# Tuning the mean nearest-neighbour distance of Li2TaNbO6 (R3) through the biaxial strain in the (0001) plane

The question addressed by these PBE calculations in VASP 6.6.1 is at which biaxial strain in the (0001) plane the mean nearest-neighbour distance of Li2TaNbO6 (R3) equals 1.951 Å, within a tolerance of 0.002 Å. Only the settings -2.4, -1.2, 0, +1.2 and +2.4 % were available for the runs.

A first calculation at -2.4 % returns 1.921 Å. At this point the result is too low. It is known that stretching a crystal usually moves its atoms apart. This points the search toward -1.2 %, where the value is 1.930 Å. A linear estimate from the last two results places the target near +1.6 %, so the next run is at +1.2 %, the closest available setting. It yields 1.950 Å. That value is close enough to the target of 1.951 Å, and no further runs are needed.